Question: which of 8 crystals that contain magnesium has a band gap of 1.974 eV, within 0.100 eV? We calculate the band gap with GLLB-SC in GPAW, one candidate at a time. The geometries come from an earlier relaxation with PBE, not from the method used for the values. Known beforehand, the mean atomic mass of the candidates:

| candidate | structure | mean atomic mass (u) |
|---|---|---|
| MgTe | zinc blende | 76.0 |
| MgZnCd2Te4 | I-4 | 103.1 |
| MgCdSe2 | R3m | 73.7 |
| MgZnCdS3 | P3m1 | 49.7 |
| CaMgF4 | P4/mmm | 23.4 |
| Mg3ZnO4 | P3m1 | 25.3 |
| MgSnO3 | R-3 | 38.2 |
| BaMg2Sb2 | P-3m1 | 85.9 |

For crystals that contain magnesium, earlier results point one way: a higher mean atomic mass mostly comes with a smaller band gap. The choice of candidate follows this.

We start with CaMgF4, which gives 11.660 eV. The result is above the target, so we move to a higher mean atomic mass. MgZnCd2Te4 has 103.1 u and gives 2.034 eV. This crystal meets the condition, and the search ends here.